# Share of Ru replaced by Ir as a handle on the mean nearest-neighbour distance of Ru3WO8 (P2/m)

So, for Ru3WO8 (P2/m), we're looking for the share of Ru replaced by Ir where the mean nearest-neighbour distance comes out at 1.965 Å, within 0.002 Å. Each run is a PBE calculation in VASP. Before guessing, remember that the setting can only be 0, 33.3, 66.7 and 100 %, because those are the runs we are able to do.

Our first run is at 33.3 %, and it returns 1.960 Å.

Too low, then. With a single point there's no telling which direction helps, so we try 66.7 % and get 1.972 Å. Neither 33.3 % nor 66.7 % gets within the tolerance, even though 1.965 Å lies between their results and they are neighbouring settings. So no setting fits. 33.3 % is the nearer one at 1.960 Å, and a straight-line estimate gives about 47 %.